Which strain along [0001] under uniaxial stress gives Ni2Ge (P6_3/mmc) the right density

We want to find the strain along [0001] under uniaxial stress at which Ni2Ge (P6_3/mmc) has a density of 9.09 g/cm³, give or take 0.01 g/cm³. To get there, we run PBEsol in SIESTA 5.4.2. Keep in mind that the choices are 0, +1, +2 and +3 %. We can't do a run at any other setting.

Our first run is at 0 %, and it comes out at 9.20 g/cm³. The value so far is too high, and we know that stretching a crystal usually lowers its density. That points us to +1 %, which gives 9.14 g/cm³. From a straight line through the last two runs, the target should be around +1.8 %. We run at +2 %, the nearest available setting, and get 9.09 g/cm³. That's within the tolerance of the target, so we can stop here.